We ask at which biaxial strain in the (10-10) plane the mean nearest-neighbour distance of AlN (wurtzite) reaches 1.8956 Å, within 0.0006 Å, and answer this with PBEsol calculations in VASP. Runs are available at 0, +1, +2 and +3 % and at no other settings.

A first run at 0 % returns 1.8915 Å. The value so far is too low. Since stretching a crystal usually moves its atoms apart, the next run moved to +2 %, which gave 1.8993 Å.

Following a straight line through the two most recent runs, we expect the target around +1.1 %. At +1 %, the nearest available setting, we obtain 1.8955 Å. This is close enough to 1.8956 Å to satisfy the tolerance, and the search stops at this point.